### The strain along [001] under uniaxial stress needed for a target volume per atom in Ba2TiSnO6 (P4/mmm)

Goal: find the strain along [001] under uniaxial stress that brings the volume per atom of Ba2TiSnO6 (P4/mmm) to 13.500 Å³, give or take 0.009 Å³. Method: rigid-ion Morse, code: LAMMPS 22 Jul 2025. Calculations can be done at -1.2, 0, +1.2 and +2.4 %, and at no other setting.

Our first setting is 0 %. It gives 13.441 Å³. The current result is too low. It helps to recall that stretching a crystal usually gives it more volume. Following that, we moved to +1.2 %, with a result of 13.501 Å³. This is within the tolerance, and the search is complete after two runs.